**What pressure gives In2Ge2Te4S (Cm) the volume per atom we are after**

The question was at which pressure the volume per atom of In2Ge2Te4S (Cm) reaches 27.3 Å³, to within 0.3 Å³. I've tried to answer it with MACE-MPA-0 calculations in MACE 0.3.16. The calculations can only be run at 0, 2, 4 and 8 GPa.

I started at 0 GPa, which gave 30.8 Å³. So far the value had come out too high. As pressure lowers the volume per atom, the sensible next step was 4 GPa, and that run gave 26.2 Å³. The target lies between the results at 0 GPa and 4 GPa, so the next run was at 2 GPa, in between. It gave 27.2 Å³. That falls within the tolerance, so no further runs were needed.

For reference, here are all the runs described above, in the order I did them.

| pressure (GPa) | volume per atom (Å³) |
|---|---|
| 0 | 30.8 |
| 4 | 26.2 |
| 2 | 27.2 |